# Tuning the density of PtTe2 (CdI2 type) through the biaxial strain in the (10-10) plane

My goal was a density of 9.812 g/cm³ for PtTe2 (CdI2 type), within 0.010 g/cm³, by adjusting the biaxial strain in the (10-10) plane. I did the calculations in VASP 6.6.1 at the PBE level. I can't choose the setting freely. The runs can be done at -1.5, -1, -0.5 and 0 % and at no other values.

My first run, at 0 %, gave 9.606 g/cm³. The value so far was too low. Since stretching a crystal usually lowers its density, I knew which side to go to, and the next run at -0.5 % gave 9.674 g/cm³.

The last two runs, joined by a straight line, point to about -1.51 %. I went with -1.5 %, the closest I could do, which gave 9.813 g/cm³. That falls within the tolerance, so I did not need further runs. It took three runs in all.

I have put all of these runs in a table below, in the order they were done.

| strain (%) | density (g/cm³) |
|---|---|
| 0 | 9.606 |
| -0.5 | 9.674 |
| -1.5 | 9.813 |